We searched 11 films with (100) faces that contain platinum for one with a net spin moment per atom of 0.614 μB, within 0.020 μB. Each candidate was calculated in turn with PBE in Quantum ESPRESSO.

The table below lists the mean nearest-neighbour distance of each candidate from earlier calculations.

```
candidate                          film  mean nearest-neighbour distance (Å)
AlCoNi3Pt(100)  13 Å, Al at the surface                               2.5003
CoNi3PtRu(100)  13 Å, Ru at the surface                               2.5132
CoNi3PdPt(100)  13 Å, Pd at the surface                               2.5186
Ni3AuPt(100)     8 Å, Au at the surface                               2.5492
FePt2Mo(100)     9 Å, Fe at the surface                               2.6633
CoNi3Pt2(100)   13 Å, Pt at the surface                               2.5360
Ni3Pt2(100)      8 Å, Pt at the surface                               2.5557
Co2Pt5Mo3(100)  11 Å, Co at the surface                               2.6479
Ni3PdPt(100)     8 Å, Pd at the surface                               2.5448
NiPt2Mo(100)     9 Å, Ni at the surface                               2.6063
MnNi3Pt(100)     8 Å, Mn at the surface                               2.5034
```

For films with (100) faces that contain platinum, earlier results show that the net spin moment per atom is mostly smaller where the mean nearest-neighbour distance is larger. The search made use of this. CoNi3PtRu(100) was calculated first. It gives 0.862 μB. To lower the result, we chose Ni3Pt2(100), whose mean nearest-neighbour distance is larger (2.5557 Å). This gives 0.624 μB. The result lies within the tolerance. This crystal is the one sought for a target of 0.614 μB, found after two runs.